To find the biaxial strain in the (110) plane at which SiGe (zinc blende) has a mean nearest-neighbour distance of 2.383 Å within 0.002 Å, runs at several settings are calculated with PBEsol in VASP 6.6.1. Calculations are available only at -1.6, -0.8, 0, +0.8 and +1.6 %.

The search begins at 0 %, which gives 2.398 Å. The value found up to this point is too high. Stretching a crystal usually moves its atoms apart, so the search moves to -1.6 %, where the result is 2.371 Å. By a linear estimate from the last two runs, the target lies at about -0.89 %. The closest setting that can be used is -0.8 %, and it gives 2.384 Å. Since the value is now within the tolerance, no further runs are needed. The search took three runs in all.